**Search among crystals that contain sodium for a target linear thermal expansion coefficient at 300 K**

The aim was to find which of 12 crystals that contain sodium had a linear thermal expansion coefficient at 300 K of 10 ×10⁻⁶/K, within 1 ×10⁻⁶/K. The linear thermal expansion coefficient at 300 K was calculated for one candidate at a time with PBEsol in Quantum ESPRESSO.

The table below records the shear modulus of each candidate, taken from earlier calculations.

\begin{tabular}{lrr}
\hline
candidate & structure & shear modulus (GPa) \\
\hline
Na2Se & antifluorite & 15.23 \\
NaInSe2 & R-3m & 25.37 \\
NaLi2Co3O6 & C2/m & 90.54 \\
NaCoO2 & R-3m & 94.13 \\
NaZnP & P4/nmm & 28.94 \\
NaHF2 & R-3m & 10.74 \\
KNa3Cl4 & Pm-3m & 13.14 \\
NaO & Immm & 25.23 \\
NaYSe2 & R-3m & 26.55 \\
Na2S & antifluorite & 18.35 \\
Na4IBr3 & Pm-3m & 11.01 \\
KNa3F4 & Pm-3m & 25.26 \\
\hline
\end{tabular}

The choice of candidates followed a trend seen in earlier results for crystals that contain sodium: where the shear modulus was higher, the linear thermal expansion coefficient at 300 K was mostly smaller.

First, KNa3F4 was calculated. Its linear thermal expansion coefficient at 300 K came out as 40 ×10⁻⁶/K. The result lay above the target. The next candidate, NaLi2Co3O6, had a higher shear modulus (90.54 GPa) and gave 12 ×10⁻⁶/K. Since the value exceeded the target, NaCoO2 was chosen for its higher shear modulus of 94.13 GPa. Its result was 10 ×10⁻⁶/K. It matched 10 ×10⁻⁶/K within the tolerance, which identified it as the crystal looked for. The search took three runs.